Question: which of 11 point defects in crystals that contain germanium has a maximum gap near the Fermi level of 1.1 eV, within 0.1 eV? We calculate the maximum gap near the Fermi level with PBE in GPAW 26.7.0, one candidate at a time.

From earlier calculations, the change in volume per atom of each candidate is already known:

| candidate | crystal structure | defect | change in volume (%) |
|---|---|---|---|
| Si5GeSnC5 | R3 | P-doped, cell of 24 atoms | 0.1 |
| Li2CdGeSe4 | I-42m | In-doped, cell of 40 atoms | 0.8 |
| SiGeO4 | Cmmm | Sb-doped, cell of 24 atoms | 8.4 |
| Si5Ge | P2/m | 5% B | -3.9 |
| Si4Ge3Sn | Cm | Sb-doped, cell of 32 atoms | 0.1 |
| Si2Ge | C2/m | 12.5% Ga | 0.2 |
| Si2GeO6 | C2 | 12.5% Al | 2.1 |
| SiGe | zinc blende | Ga-doped, cell of 32 atoms | 0.5 |
| TiPtGe | half-Heusler | Ir-doped, cell of 24 atoms | -0.1 |
| Si7GeSn2 | Cm | 3.57% B | -2.3 |
| Si3GeO8 | Cmmm | 6.25% N | 0.7 |

Earlier results on point defects in crystals that contain germanium link the two properties. Where the change in volume per atom is larger, the maximum gap near the Fermi level is mostly larger as well, and this guides which candidate to try. The first run, for Si2Ge with 12.5% Ga, gives 0.4 eV. The result is below the target, so we move to a larger change in volume per atom. In-doped Li2CdGeSe4 has 0.8 % and gives 1.1 eV. So this is the crystal we were looking for.